Target minimum optical phonon frequency: 163.3 cm⁻¹, within 3.0 cm⁻¹. Candidates: 11 crystals with the half-Heusler structure that contain antimony. Calculated one by one, AM05, VASP. Known from earlier runs: the volume per atom of each candidate. See the table.

```
candidate,volume per atom (Å³)
MgPtSb,20.548
MgAuSb,22.354
MnNiSb,16.365
YPtSb,23.146
MgInSb,28.842
PtReSb,19.280
ScPtSb,20.913
MnPtSb,19.229
MgAgSb,22.617
TiNiSb,16.828
MgCuSb,19.558
```

Earlier results on crystals with the half-Heusler structure that contain antimony: as the volume per atom rises, the minimum optical phonon frequency mostly falls. A larger volume per atom usually means a lower minimum optical phonon frequency. This guides which candidate to try.

1. First candidate: MnNiSb. Minimum optical phonon frequency: 186.6 cm⁻¹.
2. Over target, so larger volume per atom next. Candidate MnPtSb, volume per atom 19.229 Å³. Result: 169.3 cm⁻¹.
3. Linear estimate: volume per atom near 20.222 Å³. Nearest remaining candidate is MgPtSb, at 20.548 Å³. Got 137.0 cm⁻¹.
4. Linear estimate for volume per atom: 19.474 Å³. MgCuSb is closest among those left, with 19.558 Å³. Value 165.2 cm⁻¹.

So this crystal meets the target of 163.3 cm⁻¹. Search finished after four runs.